### Which of the crystals that contain magnesium has the volume per atom I am after

I want to find which of 8 crystals that contain magnesium has a volume per atom of 20.092 Å³, within 0.900 Å³. I calculate the volume per atom for one candidate at a time with revPBE+D3(BJ) in CP2K 2026.2.

Candidates with their mean atomic mass, known in advance:

```
candidate          mean atomic mass (u)
MgF2 (fluorite)                    20.8
MgTe2 (R-3m)                       93.2
MgGeP2 (I-42d)                     39.7
MgGeAs2 (I-42d)                    61.7
MgZnCd2Te4 (I-4)                  103.1
Mg5Zn2O7 (I4/mmm)                  26.0
Mg3ZnO4 (R-3m)                     25.3
La2MgBiO6 (R-3)                    60.7
```

From what I have seen before for crystals that contain magnesium, the mean atomic mass and the volume per atom tend to rise together. I pick candidates on that basis.

Candidate 1 is La2MgBiO6. Result: 14.431 Å³.

To bring the value up I chose MgTe2, whose mean atomic mass of 93.2 u is higher. Its result is 31.802 Å³.

Linear estimate: mean atomic mass about 71.3 u. Nearest remaining: MgGeAs2, 61.7 u. Result: 24.161 Å³.

The search turns up nothing further. What I have so far, together with the rule behind the search, places the wanted mean atomic mass between 60.7 u and 61.7 u. I have no untried candidate in that range. My closest result remains 24.161 Å³, for MgGeAs2.